### Finding the biaxial strain in the (11-20) plane at which KNbO3 (R3m) reaches a target strain normal to the plane

To find the biaxial strain in the (11-20) plane that brings the strain normal to the plane of KNbO3 (R3m) to -1.021 % (tolerance 0.100 %), we ran a series of PET-OMat-S calculations in UPET. Within this study, runs can be made at -2, -1, +1 and +2 % and at no other setting.

The first run, at -1 %, gives 0.683 %.

At this stage the result was too high. It is known that a crystal that is stretched in a plane usually gets thinner across it, so +2 % was chosen next, giving -1.026 %.

No further settings were tried, as this value falls within the tolerance. The search thus required two runs.